Among 15 films that contain indium, a crystal with a band gap of 0.34 eV (tolerance 0.06 eV) is sought. Candidates are calculated one after the other with PBE using the unnamed plane-wave code.

Earlier calculations have given the mean nearest-neighbour distance for every candidate. These values are collected below.

```
candidate         crystal structure                     film  mean nearest-neighbour distance (Å)
In5AsN4(100)                   Imm2                    3.7 Å                                 2.14
Al2InNi3(11-20)                   –   8 Å, In at the surface                                 2.47
MgIn5(10-10)                  P-62m                   20.2 Å                                 3.23
GaInAsP(010)                     Cm                    6.2 Å                                 2.46
In2PN(11-20)                   P3m1                    9.7 Å                                 2.25
InCuO2(11-20)                   R3m                    3.5 Å                                 1.95
GaIn2As2N(100)                 Imm2                    3.9 Å                                 2.15
GaIn2Sb2As(010)                  Cm                    9.0 Å                                 2.62
Al2InPd6Sb3(100)                  –   8 Å, Al at the surface                                 2.66
Ta4InTe4Se4(001)              F-43m                   11.2 Å                                 2.63
AlIn5Sn(100)                      –  12 Å, Sn at the surface                                 3.05
Al2InN3(11-20)                 P3m1                    8.1 Å                                 1.90
ScInN2(110)                  P4/mmm                   11.5 Å                                 2.25
In4CdAs4S(11-20)                R3m                    4.3 Å                                 2.58
InSb(110)                         –  12 Å, Sb at the surface                                 2.86
```

Among films that contain indium, those with a larger mean nearest-neighbour distance have mostly been found to have a smaller band gap. The choice is guided accordingly.

A first calculation is made for Al2InNi3(11-20), giving 0.00 eV. Too low a value calls for a smaller mean nearest-neighbour distance, and In2PN(11-20), with 2.25 Å, is calculated next, yielding 0.32 eV. This is the crystal that was sought, and the search ends after two runs.